To find a minimum direct gap of 1.30 eV, within 0.10 eV, among 11 crystals that contain carbon, we evaluate the candidates one at a time with optB86b-vdW in VASP. The crystal structures rest on a relaxation with PBEsol, carried out before the present calculations.

For every candidate, the mean atomic mass is available beforehand and appears in the table below.

```
candidate  structure  mean atomic mass (u)
SnC           P6_3mc                    65
SiC           P6_3mc                    20
ScIn3C3     P6_3/mmc                    61
LuIn3C3     P6_3/mmc                    79
SnC2O6          C222                    27
BaCSNCl       P2_1/m                    46
Al8C4S3O         R3m                    24
VGaC2            R3m                    36
SiC         wurtzite                    20
TiSi3C4        P-4m2                    23
Ge3C5          P-43m                    35
```

Among crystals that contain carbon, a higher mean atomic mass mostly goes with a smaller minimum direct gap, as earlier results show. The search uses this to pick candidates. First in line is Al8C4S3O, with a calculated minimum direct gap of 0.40 eV. Since the value is too low, the search moves to SiC (P6_3mc), whose mean atomic mass is lower at 20 u. Its result is 3.38 eV. The last two results, joined by a straight line, reach the target at a mean atomic mass of about 23 u. Next comes TiSi3C4, the closest left at 23 u, which gives 1.38 eV. This crystal is the one the search looks for, so the search ends.